Y4Sc2GaInN8 (Cm): vary biaxial strain in the (001) plane until the density is 5.876 g/cm³ (tolerance 0.010 g/cm³). Calculated with CHGNet 0.3.0 using the chgnet package. Runs are available only at -3.6, -2.4, -1.2 and 0 %.

Initial setting 0 %, result 5.815 g/cm³. -2.4 % was chosen next because stretching a crystal usually lowers its density and the value so far is too low. It gives 5.958 g/cm³. From a linear fit to the last two runs, target near -1.0 %. Closest setting -1.2 % gives 5.882 g/cm³. That meets the tolerance. No further runs needed.

The runs so far are listed below in chronological order.

| strain (%) | density (g/cm³) |
|---|---|
| 0 | 5.815 |
| -2.4 | 5.958 |
| -1.2 | 5.882 |